The search covers 17 crystals of the NiAs type, looking for a density of 7.298 g/cm³ within 0.200 g/cm³, and each candidate is calculated individually with PBEsol in the unnamed code.

Each candidate comes with a known mean atomic mass, listed here.

```json
[
  {"candidate": "NiBi", "mean atomic mass (u)": 133.84},
  {"candidate": "NbRh", "mean atomic mass (u)": 97.91},
  {"candidate": "SiGe", "mean atomic mass (u)": 50.36},
  {"candidate": "HfS", "mean atomic mass (u)": 105.28},
  {"candidate": "NbCu", "mean atomic mass (u)": 78.23},
  {"candidate": "GePb", "mean atomic mass (u)": 139.91},
  {"candidate": "VP", "mean atomic mass (u)": 40.96},
  {"candidate": "VS", "mean atomic mass (u)": 41.50},
  {"candidate": "ZrC", "mean atomic mass (u)": 51.62},
  {"candidate": "LaS", "mean atomic mass (u)": 85.48},
  {"candidate": "NdSm", "mean atomic mass (u)": 147.30},
  {"candidate": "SrO", "mean atomic mass (u)": 51.81},
  {"candidate": "PdGe", "mean atomic mass (u)": 89.53},
  {"candidate": "NiSn", "mean atomic mass (u)": 88.70},
  {"candidate": "ZrSe", "mean atomic mass (u)": 85.10},
  {"candidate": "AlP", "mean atomic mass (u)": 28.98},
  {"candidate": "PdSi", "mean atomic mass (u)": 67.25}
]
```

The choice of candidates is guided by earlier results for crystals of the NiAs type, in which a higher mean atomic mass has mostly gone together with a higher density. First up is GePb, with a result of 9.075 g/cm³. That is too high, so the next candidate should have a mean atomic mass that is lower: HfS, with 105.28 u. It gives 10.607 g/cm³. The result for HfS moved away from the target, against the rule of thumb, so the mean atomic mass is evidently not all that matters. The search continues regardless. Being too high, this calls for a candidate with a mean atomic mass that is lower. SrO, at 51.81 u, gives 5.206 g/cm³. Drawing a straight line through the two most recent results suggests a mean atomic mass near 72.52 u, so the next candidate is PdSi, with 67.25 u, which yields 7.265 g/cm³. PdSi meets the target with 7.265 g/cm³, after four runs.